Which biaxial strain in the (110) plane brings the density of Hf3NbO8 (P-4m2) to 9.840 g/cm³, within 0.020 g/cm³? The answer is sought with PET-MAD-S 1.6 in UPET. Calculations are available only at the following settings: -1.6, -0.8, 0, +0.8 and +1.6 %.

The first run, at +1.6 %, gives 9.372 g/cm³.

The value so far is too low. Since stretching a crystal usually lowers its density, the next run moves to +0.8 %, which gives 9.488 g/cm³.

From the last two runs, a linear estimate gives about −1.63 %. The closest available setting, −1.6 %, yields 9.853 g/cm³.

With this value inside the tolerance, no further runs are needed.